Selecting among films with (11-20) faces by electron affinity

The aim is to find, among 13 films with (11-20) faces, a crystal whose electron affinity comes to 2.9 eV within 0.1 eV. The electron affinity of one candidate at a time is calculated with HSEsol in VASP. The calculations start from crystal structures that had previously been relaxed with PBEsol.

The table below shows the band gap of every candidate, as known from earlier calculations.

```
candidate          crystal structure                    film  band gap (eV)
Zn2Hg2TeS3(11-20)                  –  8 Å, Te at the surface           2.31
Zn3CdO4(11-20)                  P3m1                   8.2 Å           2.41
Si3Sn(11-20)                     R3m         8.1 Å, H-capped           1.72
MgZnTe2(11-20)                   R3m                   4.4 Å           3.41
AlGaInAs3(11-20)                P3m1                   6.2 Å           0.87
Al2CS(11-20)                     R3m                   3.4 Å           2.62
Al2InP3(11-20)                  P3m1                   5.9 Å           1.20
Al2AsP(11-20)                    R3m                  11.8 Å           1.70
Si5Sn(11-20)                    P3m1         4.0 Å, H-capped           2.74
Ga3SbAsP(11-20)                 P3m1                   6.1 Å           0.73
Zn2SeS(11-20)                    R3m                   7.8 Å           3.27
WO3(11-20)                    P6/mmm                   8.6 Å           1.67
SiGeSn2(11-20)                   R3m         8.6 Å, H-capped           1.51
```

In earlier results for films with (11-20) faces, a smaller electron affinity mostly appears together with a larger band gap, and the search used this relation to decide which candidates to calculate.

1. The search starts with Ga3SbAsP(11-20), whose electron affinity comes out at 4.7 eV.
2. That result is too high, so the next candidate is a crystal with a larger band gap: Zn2Hg2TeS3(11-20), whose band gap is 2.31 eV. It gives 3.7 eV.
3. Since the value lies above the target, the search moves to a larger band gap and takes Si5Sn(11-20) (2.74 eV), which yields 2.8 eV.

That result matches the target of 2.9 eV, so this crystal is the one that was sought.